# Searching among films with (010) faces that contain oxygen for a chosen ionisation energy

Among 10 films with (010) faces that contain oxygen, I looked for one with an ionisation energy of 4.81 eV within 0.10 eV, calculating the ionisation energy with PBE in VASP for one candidate at a time. The following table gives the previously calculated band gap for each candidate.

```
candidate       crystal structure    film  band gap (eV)
LuTaO4(010)                    Pc  15.3 Å          3.785
Nb2O5(010)                   Pmmn   6.5 Å          1.962
YTaPb2O6(010)                Amm2   9.3 Å          2.512
BaAu2PbO4(010)               C2/m   7.6 Å          0.202
HfVO4(010)                     Pc   9.9 Å          0.161
TiTaO4(010)                  Cmmm   3.4 Å          0.288
NaNO2(010)                   Imm2   5.5 Å          2.587
Li2AlGaO4(010)               C2/m   7.2 Å          2.555
TiO2(010)                    Pbcn   5.6 Å          2.700
LaTaO4(010)                Cmc2_1  22.5 Å          3.314
```

Within films with (010) faces that contain oxygen, earlier calculations show that the ionisation energy mostly rises together with the band gap, such that a larger band gap means a higher ionisation energy. The search followed this trend.

The first candidate was LaTaO4(010), for which I obtained an ionisation energy of 6.09 eV.

The result lies above the target, which calls for a smaller band gap. I took Nb2O5(010), at 1.962 eV, and its calculation gave 5.83 eV.

The value exceeds the target. I therefore chose a candidate with a smaller band gap, namely TiTaO4(010) (0.288 eV), and obtained 5.55 eV.

This is too high, so I turned to a crystal with a smaller band gap: HfVO4(010), whose band gap is 0.161 eV. It gave 4.69 eV.

With the result too low, I selected BaAu2PbO4(010), which has a larger band gap of 0.202 eV. It yielded 4.80 eV.

This agrees with 4.81 eV within the tolerance, so no further candidates needed to be examined.